The 17 candidates are crystals of two elements, and the aim is a transverse speed of sound of 1.614 km/s within 0.200 km/s. Calculations use MACE-MPA-0 in MACE, one candidate per run.

Values of mean nearest-neighbour distance from earlier calculations are given for each candidate in the table below.

```
candidate,mean nearest-neighbour distance (Å)
LaIn6 (P4/nbm),2.994
Sc4O (Pm-3m),2.472
SiC7 (P-43m),1.630
Si5C (C2/m),2.040
AgSn3 (P-6m2),3.114
Al2S3 (R-3c),2.391
Ni2Rh (CdI2 type),2.523
Nb3W5 (Im-3m),2.793
Co7Rh (Amm2),2.464
ZrO2 (fluorite),2.233
PrCd3 (Fm-3m),3.173
SiC (zinc blende),1.899
LaZn (CsCl type),3.259
NiRu5 (P-6m2),2.618
SnC7 (P-43m),1.683
HgS (rock salt),2.796
Mo6C5 (C2/m),2.043
```

The choice was guided by earlier results for crystals of two elements: where the mean nearest-neighbour distance is larger, the transverse speed of sound is mostly lower.

A first calculation, for Si5C, gives 4.273 km/s. Since the last value exceeds the target, a candidate with a larger mean nearest-neighbour distance is chosen. Nb3W5 (2.793 Å) gives 2.714 km/s. Too high. Next comes AgSn3, whose mean nearest-neighbour distance is larger (3.114 Å). Result: 0.678 km/s. A linear estimate from the last two results places the target near a mean nearest-neighbour distance of 2.966 Å. The closest remaining candidate, LaIn6 at 2.994 Å, gives 1.318 km/s. The last two results, joined by a straight line, point to a mean nearest-neighbour distance of about 2.939 Å. Nearest among those left is HgS (2.796 Å), which gives 1.514 km/s. The target of 1.614 km/s is met by this crystal. The search is complete after five runs.